**Target net spin moment per atom among crystals of three elements**

We want to find, among 9 crystals of three elements, one with a net spin moment per atom of 1.499 μB, give or take 0.050 μB. Candidates are calculated one after another with PBE in VASP 6.6.1.

The table below lists the density of states near the Fermi level for each candidate, taken from earlier calculations.

<table>
<tr><th>candidate</th><th>DOS within 0.2 eV of the Fermi level (states/eV per atom)</th></tr>
<tr><td>CoNiSn2 (Pmm2)</td><td>0.6</td></tr>
<tr><td>AlFe2Co (P4/mmm)</td><td>0.8</td></tr>
<tr><td>CdNiSe2 (R3m)</td><td>0.8</td></tr>
<tr><td>TiAl3O6 (R3)</td><td>0.4</td></tr>
<tr><td>CrHg2O4 (I4/mmm)</td><td>0.3</td></tr>
<tr><td>MnFeNi2 (Pmmm)</td><td>0.9</td></tr>
<tr><td>CrWN2 (Imm2)</td><td>0.6</td></tr>
<tr><td>MnInCu2 (Heusler)</td><td>0.4</td></tr>
<tr><td>BaV2C2 (P4mm)</td><td>0.7</td></tr>
</table>

Among crystals of three elements, a higher density of states near the Fermi level has mostly gone with a larger net spin moment per atom in earlier results. We use this to choose the next candidate. The first candidate is MnInCu2, and its net spin moment per atom comes out as 0.935 μB. Too low, then, so we look for a higher density of states near the Fermi level and pick CoNiSn2 (0.6 states/eV per atom). The result is 0.104 μB. Against the rule of thumb, CoNiSn2 ends up further from the target. The density of states near the Fermi level is therefore only part of the picture, and the search continues. Since the value is too low, a crystal with a higher density of states near the Fermi level comes next. That is MnFeNi2, at 0.9 states/eV per atom, and it yields 1.869 μB. This is above the target, so we move to a crystal with a lower density of states near the Fermi level, namely AlFe2Co (0.8 states/eV per atom), which gives 1.477 μB. This is the crystal in question, found after four runs.